We wish to know the biaxial strain in the (100) plane at which the volume per atom of Fe2PdPt (P4/mmm) comes to 12.89 Å³, give or take 0.01 Å³. Calculations with EAM, carried out in LAMMPS, will settle the question. Only the settings -3, -2, -1 and 0 % can be computed. Intermediate values are not available.

The first run, at 0 %, gives 12.99 Å³.

It is known that stretching a crystal usually gives it more volume. With the present result too high, that points us towards -2 %, and the calculation there gives 12.80 Å³.

A linear estimate from the last two runs puts the target at roughly -1.1 %. The nearest setting we can use is -1 %, and there the result is 12.90 Å³.

This is within the tolerance, so the search stops here.

The runs described above are listed in the table below, in the order in which they were carried out.

| strain (%) | volume per atom (Å³) |
|---|---|
| 0 | 12.99 |
| -2 | 12.80 |
| -1 | 12.90 |